The runs below search for the pressure that gives TiIr3 (Cu3Au type) a volume per atom of 14.17 Å³, allowing 0.02 Å³ either way. They were done with PET-OMat-S in UPET. Within this data set, results can only be looked up at 0, 2, 4, 6 and 8 GPa.

The search starts at 0 GPa, where the result is 14.55 Å³. At this point the value is too high. The search continues on the side given by the fact that pressure lowers the volume per atom, which leads to 4 GPa and a result of 14.36 Å³. From a straight line through the last two points, the target lies at about 8.0 GPa. The run at 8 GPa, which is closest to that, gives 14.17 Å³. The result is within the tolerance, so the search stops here.